Using PBE in SIESTA, we search for the biaxial strain in the (111) plane at which the volume per atom of Ni3Si (Cu3Au type) equals 10.926 Å³ within 0.030 Å³. Calculations can be run at 0, +1.2, +2.4 and +3.6 % and at no other settings.

The first run, at +3.6 %, gives 11.282 Å³. It is known that stretching a crystal usually gives it more volume. With the value too high, the next setting is +1.2 %, and it gives 10.935 Å³. This is close enough to the target, and the search ends after two runs.